### Searching crystals of space group R3c for a wanted band gap

We search 14 crystals of space group R3c for one whose band gap equals 3.2 eV within 0.2 eV. Each candidate in turn gets a calculation with r2SCAN in the unnamed plane-wave code. For each candidate, the mean nearest-neighbour distance is already known from earlier calculations:

```
candidate	mean nearest-neighbour distance (Å)
TiMnO3	1.91
SrHgBr3	3.04
CaHgBr3	2.94
CrBiO3	2.05
SrHgCl3	2.91
AlBiO3	1.96
HfCdO3	2.09
VAgS3	2.24
ScCrO3	1.99
ScInC3N6	1.40
ZnSnO3	2.00
MgHfO3	2.03
NaNbSe3	2.51
ZnSiO3	1.82
```

Among crystals of space group R3c, a larger mean nearest-neighbour distance mostly goes with a smaller band gap, as earlier results show. The search uses this to choose its candidates. We begin with VAgS3 and obtain 0.2 eV. Too low, so we pick a crystal with a smaller mean nearest-neighbour distance, namely ScInC3N6 at 1.40 Å. It yields 3.2 eV. This value meets the target of 3.2 eV, so the search has found its crystal.